**The minimum optical phonon frequency of crystals of space group R-3m and the search for a given value**

Using LDA in CP2K, I calculated the minimum optical phonon frequency for one candidate at a time, to find which of 12 crystals of space group R-3m reaches 99.31 cm⁻¹ within 9.00 cm⁻¹. The table below lists the mean nearest-neighbour distance of each candidate, as known from earlier calculations.

```
candidate  mean nearest-neighbour distance (Å)
B6P                                       1.75
YAlN2                                     2.18
Ti2CO                                     2.09
ScAlN2                                    2.09
ZnPbI4                                    3.00
SnSb2Te4                                  3.04
Ca6As3P                                   2.87
Bi2Te2S                                   2.99
Sb2Te3                                    3.03
ZnSiN2                                    1.97
Pb2TeSe                                   3.06
Y2Se3                                     2.76
```

Earlier results for crystals of space group R-3m show that those with a larger mean nearest-neighbour distance mostly have a lower minimum optical phonon frequency. I used this to guide the choice of candidates.

The first calculation, for Sb2Te3, gave 52.57 cm⁻¹.

Since this falls short of the target, I turned to a crystal with a smaller mean nearest-neighbour distance, namely Y2Se3 (2.76 Å), and obtained 58.30 cm⁻¹.

To bring the value up, the next crystal needed a smaller mean nearest-neighbour distance. I took YAlN2, with 2.18 Å, and the result was 170.43 cm⁻¹.

I regret that the search ended without finding a crystal that meets the requirement. By the rule that guided it and by the results obtained, the mean nearest-neighbour distance of the wanted crystal should fall between 2.18 Å and 2.76 Å. No untried candidate lies in that interval. Of all the crystals computed, Y2Se3 came closest, with 58.30 cm⁻¹.